We want to find, among 14 crystals of space group P-1, a crystal whose band gap is 1.52 eV, allowing 0.07 eV. The band gap is calculated for one candidate after another with r2SCAN+D3(BJ) in the unnamed plane-wave code.

The following table lists the formation energy for each candidate, taken from earlier calculations.

```
candidate        formation energy (eV/atom)
PH13C16O2                             -0.17
H3Se2C4NO                             -0.10
TaVO5                                 -2.74
TeH2C6S2I2                             0.23
HC4BrN                                 0.12
H7C14N2F                              -0.04
H5C9SClO                              -0.16
PH2C8OF3                              -0.43
SnH22C16Br6N2F2                       -0.38
H2C7O6                                -0.22
C4S3Cl4                               -0.02
C4S3Br4                                0.06
C4S3F4                                -0.53
H2C9S2Br2N2                            0.07
```

Among crystals of space group P-1, a higher formation energy has mostly gone with a smaller band gap in earlier results. We use this to decide which candidate to try.

First we calculate C4S3Cl4 and obtain 1.98 eV. Too high. The next candidate, TeH2C6S2I2, has a higher formation energy of 0.23 eV/atom and gives 0.64 eV. If we draw a straight line through the last two results, the target falls at a formation energy of roughly 0.07 eV/atom. The closest candidate left is H2C9S2Br2N2, at 0.07 eV/atom, which yields 1.41 eV. Too low. The next candidate, C4S3Br4, has a lower formation energy of 0.06 eV/atom and gives 1.52 eV. With this crystal the target of 1.52 eV is met, and the search ends after four runs.